Which of the hafnium-doped crystals has the wanted substitution energy

Among 8 hafnium-doped crystals, we look for one with a substitution energy of 0.42 eV, within 0.03 eV. Each candidate is calculated in turn with r2SCAN in VASP 6.6.1.

The table lists the distance to the site's neighbours of every candidate, taken from earlier calculations.

```
candidate  crystal structure                      defect  mean distance to neighbours (Å)
TaNbMo2P4               Amm2  Hf-doped, cell of 24 atoms                             2.55
TiCr2            cubic Laves  Hf-doped, cell of 24 atoms                             2.89
ZrTi3N4                Pm-3m  Hf-doped, cell of 32 atoms                             2.15
Ta                       bcc  Hf-doped, cell of 32 atoms                             2.92
TiTaC2                P4/mmm  Hf-doped, cell of 32 atoms                             2.25
Ba5Ga5Sn               P-6m2  Hf-doped, cell of 33 atoms                             3.36
TaNbVN3                   R3  Hf-doped, cell of 24 atoms                             2.21
ZrWN2                  P-6m2  Hf-doped, cell of 32 atoms                             2.11
```

Previous work on hafnium-doped crystals shows that their distances to the site's neighbours and substitution energies mostly increase together, which guides the selection.

We begin with Hf-doped ZrTi3N4. Its substitution energy comes out as -0.41 eV.

The result is below the target. We turn to Hf-doped TaNbMo2P4, whose distance to the site's neighbours is larger at 2.55 Å, and obtain -1.39 eV.

The calculation for Hf-doped TaNbMo2P4 moved away from the target. The distance to the site's neighbours is therefore not the only guide, but the search goes on. Since the value falls short of the target, Hf-doped Ta follows, with a larger distance to the site's neighbours of 2.92 Å. It yields 0.41 eV.

With a value this close to the target of 0.42 eV, this crystal is the answer, found after three runs.